# Finding the pressure that gives KTaO3 (cubic perovskite) a target mean nearest-neighbour distance

The aim is to find the pressure at which KTaO3 (cubic perovskite) has a mean nearest-neighbour distance of 2.090 Å (tolerance 0.002 Å). Calculations were run with LDA in GPAW. The available settings are limited to 0, 5, 10, 15 and 20 GPa.

Starting at 0 GPa, the value obtained is 2.137 Å.

The value so far is too high. Since pressure usually brings the atoms closer together, the next run used 5 GPa, which gave 2.122 Å.

A straight line through the last two runs reaches the target at about 15.7 GPa. The nearest available setting is 15 GPa, which gives 2.095 Å.

The change was in the right sense but insufficient, so 20 GPa is tried, with a result of 2.083 Å.

Between the neighbouring settings 15 GPa and 20 GPa the result passes through 2.090 Å, but no available setting lands within the tolerance. The best is 15 GPa, which gave 2.095 Å. By linear interpolation the target would be reached at about 17.1 GPa.